## Screening crystals that contain titanium for a given maximum zone-centre phonon frequency without LO shift

The question is which of 12 crystals that contain titanium has a maximum zone-centre phonon frequency without LO shift within 20.0 cm⁻¹ of 228.6 cm⁻¹. PET-OMat-S calculations in UPET are done for one candidate at a time.

Values of the mean nearest-neighbour distance from earlier calculations are available for the candidates and are summarised below.

```
candidate          mean nearest-neighbour distance (Å)
Ti2Pt2SiGe (R3m)                                 2.550
MgTi4NiO8 (F-43m)                                2.015
Zr2TiTaSi4 (Pmm2)                                2.668
TiTa2NbN4 (Pmm2)                                 2.212
TiTa2NbO8 (Imm2)                                 2.003
TiAl2Co (Heusler)                                2.625
Ti4CrFe2Ni (R3m)                                 2.543
TiCuPbH6 (F-43m)                                 1.882
TiAl2Cu (Imm2)                                   2.667
Ti8Cr (I4/mmm)                                   2.690
ZrTiSi2 (Pmn2_1)                                 2.544
HfTiSi (P-62m)                                   2.656
```

The choice was guided by earlier results for crystals that contain titanium, in which a larger mean nearest-neighbour distance mostly comes with a lower maximum zone-centre phonon frequency without LO shift.

The first candidate is TiAl2Co, with a maximum zone-centre phonon frequency without LO shift of 346.2 cm⁻¹. The result is too high, so a crystal with a larger mean nearest-neighbour distance is chosen next: Zr2TiTaSi4, with 2.668 Å. It gives 387.4 cm⁻¹. The rule of thumb fails for Zr2TiTaSi4, whose result is further from the target. So the mean nearest-neighbour distance is not the only relevant quantity. Since the value is too high, the next candidate should have a larger mean nearest-neighbour distance. Ti8Cr (2.690 Å) is chosen and gives 240.4 cm⁻¹. The result matches the target of 228.6 cm⁻¹, so this is the crystal sought. The search took three runs.